The task: find one of 12 crystals that contain sodium whose isotopically pure lattice thermal conductivity at 300 K is 1.1 W/(m K), within 0.2 W/(m K). We calculate candidates one by one with PBEsol in GPAW 26.7.0. Here is the transverse speed of sound of each candidate, as known from earlier calculations.

```
candidate     structure  transverse speed of sound (km/s)
NaIrS2            P-3m1                              2.49
Na2BrCl          P4/mmm                              2.21
NaBeBi         P6_3/mmc                              2.00
Cs2NaInF6         Fm-3m                              2.02
NaLiTe           P4/nmm                              2.05
Na2Se      antifluorite                              2.40
Na7LiSe4          P-43m                              2.35
KNa2Sb          Heusler                              2.15
NaLi2As         Heusler                              3.09
NaLi7Se4          P-43m                              2.80
KNa2As          Heusler                              2.28
KNaTe            P4/nmm                              1.79
```

We draw on earlier results for crystals that contain sodium. In these, a higher transverse speed of sound mostly means a higher isotopically pure lattice thermal conductivity at 300 K. That steers the choice.

1. First we calculate Na2Se. We get 4.3 W/(m K).
2. Above the target. Next comes KNa2Sb, with a lower transverse speed of sound of 2.15 km/s. It gives 1.2 W/(m K).

This is the crystal we are looking for, so the search ends.